**Finding the biaxial strain in the (0001) plane that gives Mo4Te7S (P3m1) a chosen volume per atom**

For Mo4Te7S (P3m1), the volume per atom should reach 23.417 Å³, within 0.060 Å³. The task is to find the biaxial strain in the (0001) plane at which this happens. Each run is a rev-vdW-DF2 calculation in VASP. Runs are possible only at the following settings: -2.4, -1.2, 0 and +1.2 %.

The first calculation is at 0 %. The result is 24.282 Å³. So far the result is too high. Since stretching a crystal usually gives it more volume, the next setting should be -2.4 %. The run with -2.4 % gives 23.440 Å³. This is within the tolerance. The search is complete.